The task is to find which of 8 crystals that contain lanthanum reaches a volume per atom of 19.5 Å³ ±0.4 Å³. Candidates are run one by one with SCAN in VASP 6.6.1. The table gives the mean atomic mass, known beforehand for all candidates.

| candidate | structure | mean atomic mass (u) |
|---|---|---|
| LaLuY2O6 | Pm | 58.77 |
| La2YAlO6 | P-6m2 | 48.97 |
| La3InN | Pm-3m | 109.11 |
| LaInAg2 | Heusler | 117.37 |
| LaYO3 | P2/m | 55.16 |
| LaTaSn2O6 | Fm-3m | 65.33 |
| LaAl2BiO6 | P-3m1 | 49.78 |
| La2ScAlO6 | R-3 | 44.58 |

For crystals that contain lanthanum, previous calculations show mean atomic mass and volume per atom mostly rising together: a higher mean atomic mass, a larger volume per atom. The choice follows from that. I started with La2ScAlO6. Its volume per atom comes out as 12.0 Å³. Too low. A higher mean atomic mass should help, so the next candidate is La3InN, with a mean atomic mass of 109.11 u. It gives 26.8 Å³. Above the target. A lower mean atomic mass is tried with LaTaSn2O6 (65.33 u), which gives 15.8 Å³. Result: nothing found. To reach 19.5 Å³, the crystal would need a mean atomic mass in the range 65.33 u to 109.11 u, judging by the runs so far and the search rule. None of the candidates not yet tried lies there. The closest was LaTaSn2O6, with 15.8 Å³.